### Matching a wanted minimum direct gap for LiNbO3 (R3c) by adjusting the strain along [11-20] under uniaxial stress

We want the strain along [11-20] under uniaxial stress at which LiNbO3 (R3c) has a minimum direct gap of 6.170 eV, to within 0.008 eV. The runs use PBE0@PBE in GPAW 26.7.0. All structures were first relaxed with PBEsol. The calculations here then started from them. The available settings are -3, -2, -1 and 0 %. There are no runs at any other setting.

The first run is at 0 % and gives 6.186 eV.
We started at one end of the settings and landed too high. So the search continues on the only side left, with −1 %, giving 6.146 eV.
−1 % and 0 % are neighbouring settings, and the target of 6.170 eV lies between their results. Neither result is within the tolerance, so no setting qualifies. The closest is 0 %, at 6.186 eV. A straight line between the two results reaches 6.170 eV at about −0.4 %.